Out of 13 crystals of space group C2/m, which has a band gap of 4.30 eV, within 0.10 eV? I computed candidates one after another with revPBE in GPAW 26.7.0. The crystal structures used here were relaxed with PBEsol first. For all candidates the mean atomic mass is known already:

```
candidate	mean atomic mass (u)
Y6TaNbO14	46.9
Ta2NbTe6	135.6
Li2Nb4O11	33.0
Al4Ni3	40.6
WMoSi4	65.4
Ta2O5	63.1
Si	28.1
Na2CO3	17.7
Na6LiAuS4	39.2
La2AlFeO6	45.7
BaNi2As2	80.9
K4NiPdAs4	62.1
Hf5SnN6	91.3
```

Earlier results for crystals of space group C2/m show that a higher mean atomic mass mostly goes with a smaller band gap, which guides the choice here.

1. Starting with Hf5SnN6: 0.00 eV.
2. Fell short. Next, Na2CO3, whose mean atomic mass is lower at 17.7 u, gives 4.37 eV.

It matches 4.30 eV, which ends the search after two runs.